This section describes a search for the biaxial strain in the (110) plane that brings the strain normal to the plane of C (diamond) to -0.342 %, with a tolerance of 0.050 %. All runs use PBEsol in VASP 6.6.1. Only the settings -3, -1.5, +1.5 and +3 % are available for runs.

The first run is made at -1.5 % and gives 0.244 %.

The next setting is +3 %, since the value so far is too high and a crystal that is stretched in a plane usually gets thinner across it. The run with +3 % returns -0.365 %.

With this result inside the tolerance, the search is complete after two runs.

Interpolating between the calculated points, the setting for exactly -0.342 % is estimated to be about +2.83 %.